# Determination of the pressure at which MgNiBi (half-Heusler) attains a prescribed mean nearest-neighbour distance

This problem asks for the pressure that brings the mean nearest-neighbour distance of MgNiBi (half-Heusler) to 2.6612 Å, within 0.0020 Å. Each run is a PBEsol calculation in GPAW 26.7.0. Calculations can be carried out only at the following settings: 0, 1, 2 and 3 GPa.

The search begins at 2 GPa, where the result is 2.6519 Å.

The result so far is too low, and since pressure usually brings the atoms closer together, the setting 0 GPa is the appropriate next step. It gives 2.6733 Å.

A linear estimate from the last two results places the target at about 1.1 GPa. The closest setting available, 1 GPa, gives 2.6624 Å.

This result is acceptable within the tolerance, which ends the search.

For reference, all runs are collected in the following table in the sequence in which they were made.

```
pressure (GPa)  mean nearest-neighbour distance (Å)
2                                            2.6519
0                                            2.6733
1                                            2.6624
```